### Tuning the in-plane stress of InAg3Au (R3m) by biaxial strain in the (0001) plane

For InAg3Au (R3m), we want the biaxial strain in the (0001) plane at which its in-plane stress equals −1.782 GPa within 0.200 GPa. Runs with PBEsol in VASP settle this. Calculations were possible only at -1.5, -0.75, +0.75 and +1.5 %.

The first run, at −0.75 %, gives −0.927 GPa.

The value so far is too high. Since more stretching needs more tensile stress, the next setting should lie on the side that corrects this, so we try −1.5 %, which gives −1.876 GPa. That is close enough to the target of −1.782 GPa, and the search stops after two runs.